Which biaxial strain in the (001) plane gives TaC (rock salt) a mean nearest-neighbour distance of 2.2059 Å? We accept results within 0.0040 Å. The calculations use UPET with PET-OMat-S. We can only run the calculation at -3, -2, -1 and 0 %. No other settings are available.

We start at 0 %. The result is 2.2388 Å. From physics we know that stretching a crystal usually moves its atoms apart. The current value is too high, so we move to -2 %. The result is 2.1940 Å.

A straight line through the last two runs reaches the target at about -1.5 %. The nearest available setting is -1 %. It gives 2.2164 Å. There is no setting between -2 % and -1 %. The target, 2.2059 Å, falls between their results, but neither is close enough. The best we can do is -1 %, which gives 2.2164 Å. If the value changed linearly between the two, it would reach the target at about -1.5 %.